## Finding the biaxial strain in the (001) plane at which Zr3HfO8 (P-4m2) reaches a target minimum direct gap

We want the biaxial strain in the (001) plane at which Zr3HfO8 (P-4m2) has a minimum direct gap of 3.558 eV. A tolerance of 0.030 eV is allowed. The runs use PBE in SIESTA. The setting is limited to a fixed set. It can take -1.5, 0, +1.5 and +3 %, and nothing in between.

The first run is at 0 %. It gives 4.030 eV. The value is too high. We do not yet know the direction, so we try +1.5 %. This gives 3.874 eV. The last step went the right way, but not far enough. So we go further, to +3 %. This gives 3.572 eV. This is within the tolerance. The search ends after three runs.